The search concerns BaPb3O4 (I4mm) and asks which strain along [100] under uniaxial stress brings its maximum zone-centre phonon frequency without LO shift to 444.1 cm⁻¹, within 0.7 cm⁻¹. The answer is obtained from PBEsol calculations in the unnamed plane-wave code. Calculations are available only at -0.75, 0, +0.75 and +1.5 %.

The first run, at 0 %, gives 448.7 cm⁻¹.

This is above the target. As a single run does not show which direction to take, a second run is made at −0.75 %. It gives 454.2 cm⁻¹.

A linear estimate from the last two runs places the target at about +0.63 %. The run is made at +0.75 %, the nearest available setting, and gives 444.1 cm⁻¹.

With this result inside the tolerance, the search is complete after three runs.